# Picking a crystal by its mean nearest-neighbour distance from among crystals of space group Cmmm

Which of 13 crystals of space group Cmmm has a mean nearest-neighbour distance of 3.261 Å, within 0.030 Å? I calculated the mean nearest-neighbour distance with PET-OMat-S in UPET, one candidate at a time. Here is the mean atomic mass of each candidate, known in advance:

| candidate | mean atomic mass (u) |
|---|---|
| Al8Ni5Cu2Rh | 46.21 |
| In2CoAu | 121.39 |
| NbCoO4 | 35.97 |
| MnW | 119.39 |
| Cr5Ni | 53.11 |
| BaTiInSi2 | 71.24 |
| AlGa4InN6 | 42.06 |
| BaSb2 | 126.95 |
| Nb2Cr3WN6 | 50.81 |
| TaFeO4 | 50.13 |
| VGeO4 | 31.26 |
| YSc8AlN10 | 30.78 |
| HfTi4Ta2VSi8 | 62.97 |

Earlier results offer a useful hint for crystals of space group Cmmm. Those with a higher mean atomic mass mostly also have a larger mean nearest-neighbour distance, so I chose with that in mind.

I began with Nb2Cr3WN6 and got 2.101 Å. The result is below the target, so I picked BaSb2, whose mean atomic mass is higher at 126.95 u. It gives 3.242 Å. The search ends with BaSb2, which gives 3.242 Å, after two runs.